There are 9 crystals of space group Cmcm that contain oxygen to choose from. We look for one with a density of 5.341 g/cm³, within 0.200 g/cm³, calculating one candidate at a time with r2SCAN in VASP 6.6.1. The following table gives the known mean atomic mass of each candidate.

```
candidate  mean atomic mass (u)
SrPdS2O                    54.8
CaIrS2O                    62.5
Li2SeO4                    22.4
BaSrHf2O6                  67.8
Hf2ZnO5                    62.8
K2SeOF4                    31.1
CaPdS2O                    45.3
BaCaZr2O6                  45.6
BaPdS2O                    64.8
```

Among crystals of space group Cmcm that contain oxygen, a higher mean atomic mass has mostly gone with a higher density in earlier results. The search uses this to choose among the candidates.

Starting with BaSrHf2O6, we obtain 8.015 g/cm³.

Since the value is too high, the next candidate should have a lower mean atomic mass. For BaCaZr2O6 (45.6 u), the result is 5.396 g/cm³.

This value is close enough to the target of 5.341 g/cm³. The search among the crystals ends here.